The task is to find a crystal with a minimum direct gap of 1.77 eV, within 0.08 eV, among 12 crystals of space group R-3m. The minimum direct gap of each candidate is computed separately with r2SCAN+D3(BJ) in GPAW. Structural relaxation was carried out separately, with PBEsol, prior to these calculations. The mean atomic mass is already known for each candidate:

| candidate | mean atomic mass (u) |
|---|---|
| NaInSe2 | 73.9 |
| NaInTe2 | 98.3 |
| AgBiS2 | 95.2 |
| MgSiN2 | 20.1 |
| CuBiS2 | 84.2 |
| LiCu3O2 | 38.3 |
| NaCu3O2 | 40.9 |
| NaP3 | 29.0 |
| Na2Li2SeO | 25.8 |
| Cu3AgO2 | 55.1 |
| AlCuO2 | 30.6 |
| NaInS2 | 50.5 |

In earlier results for crystals of space group R-3m, crystals with a higher mean atomic mass mostly have a smaller minimum direct gap. This rule, which applies to crystals of space group R-3m, directs the search.

We begin with AgBiS2 and obtain 1.43 eV. The result falls short of the target. We therefore choose CuBiS2, whose mean atomic mass is lower (84.2 u), and obtain 1.06 eV. Contrary to the expected trend, CuBiS2 lies further from the target. The mean atomic mass alone does not decide the outcome, and we proceed. As the value is below the target, NaInSe2 is tried next, having a lower mean atomic mass (73.9 u). It yields 1.76 eV. This is the required crystal. The search took three runs.